# Solution: choosing one of the crystals of space group Pmm2 that contain silicon by its density

Question: which of these 13 crystals of space group Pmm2 that contain silicon reaches a density of 4.716 g/cm³, within 0.200 g/cm³? I answer it by calculating candidates one by one with PET-OMAD-S in UPET 0.3.1. I use the known mean atomic mass of the candidates, given in the following table.

```
candidate,mean atomic mass (u)
Ti2NbMoSi4,49.6
Ti2TaMoSi4,60.6
TiTa2VSi4,71.6
Ta2SiGe,115.7
Ti2VMoSi4,44.4
HfVSiGe,82.5
ZrSi5Ge6,55.6
Ag6SiSb,99.6
GaCu6Si,59.9
Si5GeC2,29.6
Si7Ge5,46.6
Si11Sn,35.6
ZrTi2VSi4,43.8
```

In earlier results for crystals of space group Pmm2 that contain silicon, the density is mostly higher when the mean atomic mass is higher. This tells me which candidate to try.

My first choice is TiTa2VSi4, which gives 8.130 g/cm³. To bring the value down I need a lower mean atomic mass, so I calculate ZrTi2VSi4 (43.8 u) and find 4.855 g/cm³. The result is within the tolerance, so this is the crystal I wanted.